## Candidates for a given density of states near the Fermi level from crystals that contain oxygen

The goal is to find, among 12 crystals that contain oxygen, a crystal with a density of states near the Fermi level of 0.463 states/eV per atom. A deviation of 0.020 states/eV per atom is accepted. The density of states near the Fermi level of each candidate is computed separately with PBEsol in GPAW 26.7.0. The crystal structures were relaxed beforehand with LDA.

The table below lists the mean atomic mass of each candidate, which is already known.

```
candidate  structure  mean atomic mass (u)
VWO4            Cmmm                    50
FeO        rock salt                    36
La2AlFeO6     P4/mmm                    46
HfNbPb2O6     P4/mmm                    78
AlSiGeO6          P2                    25
CsLuCuO3        Imm2                    70
TiNbPb2O6     P4/mmm                    65
NbO2          rutile                    42
AlRuBi2O6       I4/m                    64
AlFeBi2O6       I4/m                    60
VO2         P4_2/mnm                    28
LiInO         P4/mmm                    46
```

Within crystals that contain oxygen, the mean atomic masses and densities of states near the Fermi level from earlier results mostly move in opposite directions. A higher mean atomic mass thus points to a lower density of states near the Fermi level. This guides which candidate is tried next.

The search begins with HfNbPb2O6, which gives a density of states near the Fermi level of 0.353 states/eV per atom. This is too low. A crystal with a lower mean atomic mass is next: CsLuCuO3, with 70 u. It gives 0.219 states/eV per atom. Against the trend, CsLuCuO3 gives a result further from the target. The search goes on, with mean atomic mass as a guide but not a rule. Since the last value is too low, the next candidate is VWO4, with a lower mean atomic mass of 50 u. We obtain 0.549 states/eV per atom. A straight line through the last two results puts the target at a mean atomic mass of about 55 u. Of the crystals left, AlFeBi2O6 comes nearest with 60 u, and it gives 0.477 states/eV per atom. This crystal fulfils the target of 0.463 states/eV per atom. The search is complete.